Searching among crystals of space group R3m for a wanted density

Our question: among 13 crystals of space group R3m, which one has a density of 5.18 g/cm³, to within 0.20 g/cm³? Each candidate is calculated separately with MACE-MPA-0 in MACE 0.3.16.

We already have the mean atomic mass for all the candidates, as listed here.

| candidate | mean atomic mass (u) |
|---|---|
| Zr3Sn2Pb5O15 | 71 |
| GaBP2 | 36 |
| TaVCN | 64 |
| TiGe2SnO6 | 41 |
| Mg2Zn2CdS5 | 45 |
| Sc2Hf3BC4 | 68 |
| ScAgPBr | 66 |
| ZrVSiC | 46 |
| Ga2In3As2P3 | 73 |
| LaLuBiAs | 149 |
| Ti2Co7Mo4 | 69 |
| Mg5SeS4 | 33 |
| In4CdAs4Se | 95 |

A useful pattern from earlier results: among crystals of space group R3m, a higher mean atomic mass mostly comes with a higher density. We will use this as a guide.

We start with LaLuBiAs. The calculation gives 8.39 g/cm³. To bring the value down toward the target, we try In4CdAs4Se, with a lower mean atomic mass of 95 u. The result is 5.29 g/cm³. This crystal matches the target closely enough, and the search is complete.